The aim of this search is the share of In replaced by Ga that brings the density of AlIn2Sb2As (F222) to 5.97 g/cm³ within 0.02 g/cm³. All runs use MACE-MPA-0 in MACE. My runs are restricted to 0, 25, 50, 75 and 100 %.

I started at 0 %, which gives 6.32 g/cm³. Since the first value, taken at one end of the available settings, was too high, the remaining candidates all lie on a single side. Next comes 25 %, and it gives 6.24 g/cm³. The direction was right, but the step was too short. The next run, further on at 50 %, gives 6.13 g/cm³. Fitting a line to the last two runs puts the target at about 86 %, so I went to 75 % as the nearest setting. It gives 6.07 g/cm³. I kept going in the same direction, to 100 %, since the last step was not large enough. This gave 5.98 g/cm³. This result lies within the tolerance, and I ended the search at this point.

I have collected every run mentioned above in the following table, in the order in which I made them.

| share replaced (%) | density (g/cm³) |
|---|---|
| 0 | 6.32 |
| 25 | 6.24 |
| 50 | 6.13 |
| 75 | 6.07 |
| 100 | 5.98 |